Our task is to locate the share of K replaced by Na that brings the mean nearest-neighbour distance of K2Ga3 (I4/mmm) to 2.780 Å, within 0.006 Å, by means of LDA calculations in the unnamed code. The search is restricted to the settings at which runs can be performed, namely 0, 25, 50, 75 and 100 %.

At 50 %, the initial run gives 2.762 Å.

This is too low. With a single run the direction is not yet known, so a second run is made at 100 %. It gives 2.690 Å.

The result moved away from the target. A run on the opposite side, at 25 %, yields 2.782 Å.

This meets the target: at 25 % the value is 2.782 Å, which agrees with 2.780 Å within the tolerance. In all, three runs were needed.

By interpolation between the runs, a value of precisely 2.780 Å would be expected at about 27.5 %.